Looking for a shortest interatomic distance of 2.34 Å within 0.03 Å among 16 crystals that contain silicon, calculating one candidate at a time with PBEsol in the unnamed code. For guidance, the mean atomic mass of each candidate, already known:

```
candidate              mean atomic mass (u)
ZrSi (Cmcm)                            59.7
WSi2 (I4/mmm)                          80.0
Ca2Si (Pnma)                           36.1
SiGe (CsCl type)                       50.4
HfSiSe (P4/nmm)                        95.2
La5Si3 (P6_3/mcm)                      97.4
ZnSiP2 (chalcopyrite)                  38.9
YbSi2 (fluorite)                       76.4
Ba3SiO (Pm-3m)                         91.2
SiC (Pnma)                             20.0
NiSi (P2_13)                           43.4
MoSi2 (I4/mmm)                         50.7
CaSi2 (R-3m)                           32.1
Sr2Si (P6_3/mmc)                       67.8
Ru2Si (Pnma)                           76.7
Li2Si (R-3m)                           14.0
```

The choice is guided by earlier results for crystals that contain silicon, where a higher mean atomic mass mostly came with a larger shortest interatomic distance.

Run 1 is ZnSiP2, and the shortest interatomic distance comes out as 2.25 Å. That falls short. Trying a higher mean atomic mass with NiSi (43.4 u) gives 2.34 Å. This is the crystal we were looking for, found after two runs.